Problem: at which share of Te replaced by S does the density of MgTe (rock salt) reach 4.903 g/cm³, within 0.100 g/cm³? Calculations with PBEsol in VASP 6.6.1 answer this. Admissible settings: 0, 25, 50, 75 and 100 %. No intermediate values can be computed.

The search begins at 100 %, where the value is 2.696 g/cm³. The first run, made at the end of the available range, gave too low a value. This leaves the settings on one side only. Of these, 75 % is next, and it yields 3.386 g/cm³. A straight line through the last two runs reaches the target at about 20 %. The nearest available setting is 25 %, which gives 4.454 g/cm³. The linear estimate from the last two runs is about 4 %. The next run is at the nearest setting, 0 %, and gives 4.898 g/cm³. The deviation from the target 4.903 g/cm³ is within the tolerance. The search ends here.